For ZnS (P6_3mc), an in-plane stress of -1.458 GPa is targeted, with a tolerance of 0.300 GPa. The biaxial strain in the (0001) plane is varied, and each setting is calculated with r2SCAN in VASP. The available runs cover the settings -1.6, -0.8, +0.8 and +1.6 %. No other setting can be run.

The initial setting is +1.6 %. It gives 2.595 GPa. The last result was too high. The correction follows from the fact that more stretching needs more tensile stress. The next run was made at +0.8 %. This gave 1.313 GPa.

The last two runs suggest, by a linear estimate, a setting of about -0.93 %. The closest available one is -0.8 %. It gives -1.265 GPa. This value is within the tolerance. The search ends after three runs.